The task is to find the pressure at which AlInCdO4 (R3m) has a band gap of 1.012 eV, within 0.006 eV. The runs use PBE in SIESTA 5.4.2. At settings other than 0, 1.5, 3, 4.5 and 6 GPa, no runs are possible.

The first run, at 0 GPa, gives 0.919 eV. Result of the first run: too low, at an extreme setting. That leaves the settings on one side only. Next: 3 GPa, which gives 0.983 eV. From the last two runs, a linear estimate gives about 4.4 GPa. Of the settings available, 4.5 GPa is nearest: 1.010 eV. That result is close enough to the target of 1.012 eV, and the search stops after three runs.

For reference, here are all the runs in the sequence in which they were made.

```
pressure (GPa)  band gap (eV)
0                       0.919
3                       0.983
4.5                     1.010
```